**Searching crystals that contain zinc for a target effective hole mass**

The target is an effective hole mass of 0.37 mₑ, with a tolerance of 0.01 mₑ, among 14 crystals that contain zinc. Each candidate is calculated in turn with r2SCAN in VASP.

For each candidate, the minimum direct gap is already known from earlier calculations:

<table>
<tr><th>candidate</th><th>minimum direct gap (eV)</th></tr>
<tr><td>Zn3Cd2Te3Se2 (Cm)</td><td>1.20</td></tr>
<tr><td>Zn3BeS4 (R3m)</td><td>3.18</td></tr>
<tr><td>Zn3BeTe4 (R3m)</td><td>2.14</td></tr>
<tr><td>Zn3Cd3Te5S (P3m1)</td><td>0.90</td></tr>
<tr><td>Mg3Zn2CdSe3S3 (P31m)</td><td>2.37</td></tr>
<tr><td>CaZn6CdS8 (P-42m)</td><td>2.46</td></tr>
<tr><td>Zn3Be2Se4S (R3m)</td><td>2.64</td></tr>
<tr><td>Zn5Te4Se (R3m)</td><td>1.17</td></tr>
<tr><td>ZnCuAgSiSe4 (I-4)</td><td>0.71</td></tr>
<tr><td>ZnHg2PbS4 (R3m)</td><td>0.78</td></tr>
<tr><td>Mg2ZnCd3S6 (P2/m)</td><td>1.44</td></tr>
<tr><td>Zn5Se2S3 (I-4m2)</td><td>2.24</td></tr>
<tr><td>Zn3CdTeSeS2 (Cm)</td><td>0.92</td></tr>
<tr><td>Zn3HgSe4 (P3m1)</td><td>0.68</td></tr>
</table>

Among crystals that contain zinc, a larger minimum direct gap has mostly gone with a larger effective hole mass in earlier results, and the search uses this as a guide.

A first calculation for CaZn6CdS8 yields an effective hole mass of 0.56 mₑ. With the result too high, ZnHg2PbS4 follows, having a smaller minimum direct gap of 0.78 eV. It gives 0.37 mₑ. This is the crystal that was looked for, so the search ends here.